# Finding the biaxial strain in the (010) plane that gives SiO2 (C2/c) a chosen density

We asked at which biaxial strain in the (010) plane the density of SiO2 (C2/c) reaches 2.03 g/cm³, to within 0.01 g/cm³, and answered this with AM05 calculations in VASP. Only the settings -1.6, -0.8, 0, +0.8 and +1.6 % are accessible in these calculations.

The search begins at 0 %, with a result of 2.11 g/cm³. At this point the value is too high. It is known that stretching a crystal usually lowers its density. Following this, we chose +0.8 %, which gives 2.07 g/cm³. A straight line through the last two runs reaches the target at about +1.60 %. The nearest available setting is +1.6 %, which gives 2.02 g/cm³. With this, the target of 2.03 g/cm³ is met within the tolerance, and the search is finished after three runs.